This section determines which share of B replaced by In brings the maximum zone-centre vibration frequency of BN (zinc blende) to 690.0 cm⁻¹ within 30.0 cm⁻¹, using PET-OMAD-S in UPET 0.3.1. Calculations are available only at 0, 25, 50, 75 and 100 %.

Beginning at 0 %, the calculation returns 1118.3 cm⁻¹. A value that is too high at the extreme setting of the range leaves only one direction open. The search continued with 50 % and obtained 889.6 cm⁻¹.

A straight line through the last two runs reaches the target at about 94 %. The nearest available setting is 100 %, which gives 556.7 cm⁻¹. A linear estimate from the last two runs places the target near 80 %. The closest setting that can be used is 75 %, and it yields 685.0 cm⁻¹. This satisfies the tolerance around the target 690.0 cm⁻¹, and the search concludes after four runs.

Every run mentioned above appears in the following table, ordered as the runs were carried out.

\begin{tabular}{lr}
\hline
share replaced (\%) & max. vibration at Γ (cm⁻¹) \\
\hline
0 & 1118.3 \\
50 & 889.6 \\
100 & 556.7 \\
75 & 685.0 \\
\hline
\end{tabular}